The aim is to establish, by PBEsol calculations in GPAW, the biaxial strain in the (0001) plane at which the volume per atom of SiGe (R-3m) equals 21.74 Å³ to within 0.04 Å³. For this study, calculations are possible at -0.75, 0, +0.75 and +1.5 % and at no other setting.

Starting at 0 %, the value obtained is 21.45 Å³.

It is known that stretching a crystal usually gives it more volume. As the present value is too low, the next run uses +0.75 %, which returns 21.71 Å³. This meets the target of 21.74 Å³ within tolerance. The search is complete after two runs.